Question: at which share of Mg replaced by Ca does the mean nearest-neighbour distance of MgSe (zinc blende) reach 2.84 Å, within 0.01 Å? Calculations with r2SCAN in the unnamed plane-wave code are used to find out. Runs can be done only at 0, 16.7, 66.7, 83.3 and 100 %.

At 16.7 % the result is 2.59 Å. Too low so far, and one run does not show which way to go. A second run at 66.7 % gives 2.67 Å. The last step went the right way but not far enough. Further on, at 83.3 %, the value is 2.73 Å. Continuing past the last setting, 100 % is tried and yields 2.84 Å. Target reached, and the search ends after four runs.